Progress on adjusting biaxial strain in the (010) plane to bring the maximum atomic spin moment of Mn3Ga2Fe3 (C2/m) to a target value

The question for Mn3Ga2Fe3 (C2/m) is at which biaxial strain in the (010) plane its maximum atomic spin moment reaches 1.959 μB, within 0.004 μB. We answer it with optB86b-vdW calculations in VASP. We did not relax the structures with the same method. They had been relaxed with PBEsol before these calculations. The available settings are 0, +0.8, +1.6 and +2.4 %, and any answer must come from this list.

Our first calculation was done at 0 %. It gives 1.875 μB. The first run already used the setting at the end of the range, and its value came out too low. Only settings on one side remain, so the next run used +0.8 %, which gave 1.903 μB.

A straight line through the last two runs reaches the target at about +2.40 %. The nearest setting available is +2.4 %, and it gives 1.957 μB. That result falls inside the tolerance, and the search ends after three runs.